**Search among crystals that contain aluminium by band gap**

Calculations with revPBE in FLEUR MaX-R8.1 are made, candidate by candidate, to find which of 9 crystals that contain aluminium reaches a band gap of 0.715 eV within 0.100 eV. The calculations were performed on structures relaxed in advance with PBE.

Each candidate is listed below with its known mean atomic mass.

```
candidate,mean atomic mass (u)
Al5GaSb6 (P3m1),78
Al10WMo (P312),46
Al2S3 (R-3c),30
La2AlFeO6 (R-3),46
ScAl3In2N6 (P3m1),37
AlB3N4 (R3m),14
AlN (wurtzite),20
AlCuRu (half-Heusler),64
Al3As2P (P3m1),44
```

For crystals that contain aluminium, earlier results indicate that the band gap is mostly smaller where the mean atomic mass is higher. Candidates are chosen accordingly.

1. Calculation of the first candidate, AlB3N4, yields 2.974 eV.
2. A higher mean atomic mass is sought because the last value is too high. The candidate La2AlFeO6 (46 u) is taken and gives 0.757 eV.

This crystal is therefore the one sought, and the search ends after two runs.